Goal: find which of 11 crystals that contain gallium has a bulk modulus of 218.2 GPa, within 7.0 GPa. The bulk modulus is calculated for one candidate at a time with PET-OMAD-S+D3(BJ) in UPET. From earlier calculations, formation energy for each candidate is as follows.

```
candidate    structure  formation energy (eV/atom)
Al5GaAs2P4          Cm                      -0.433
AlGaInSb3           Cm                      -0.023
Al3GaB2N6           Cm                      -1.149
Al2GaIn2As5        R3m                      -0.223
Ga4In4As7P          Pm                      -0.188
Al2Ga3As2P3        R3m                      -0.371
Al2Ga5InS8        P3m1                      -0.753
ScAlGa2N4           Pm                      -1.146
Sc2AlGaN4         P3m1                      -1.417
Sc6GaN7           R-3m                      -1.954
Sc2Ga3InN6       P-3m1                      -0.853
```

Earlier results for crystals that contain gallium show that those with a higher formation energy mostly have a lower bulk modulus. This guides the choice.

ScAlGa2N4 is calculated first and gives 177.5 GPa. That is below the target, so the next candidate should have a lower formation energy: Sc2AlGaN4, whose formation energy is -1.417 eV/atom. It gives 164.3 GPa. The result for Sc2AlGaN4 moved away from the target, against the rule of thumb, so the formation energy is not all that counts. The search goes on. To raise the result, the next crystal has a lower formation energy: Sc6GaN7, at -1.954 eV/atom. Its calculation gives 215.7 GPa. With 215.7 GPa for Sc6GaN7, the search ends after three runs.